For AlP (wurtzite), a minimum direct gap of 2.13 eV is wanted, with a tolerance of 0.02 eV. The strain along [11-20] under uniaxial stress is changed from run to run, and the minimum direct gap is calculated each time with PBEsol in the unnamed code. The choice of settings is limited, since a run can be set up only at 0, +1, +2 and +3 %.

The search is started at 0 %, where 2.33 eV is obtained. The search was started at an extreme setting, and the result came out too high. Only one direction is left open. With +1 %, the next run yields 2.23 eV. If a straight line is drawn through the last two results, the target is reached at about +2.0 %. The run is made at the nearest available setting, +2 %, and gives 2.13 eV. This is within the tolerance, so the search is complete.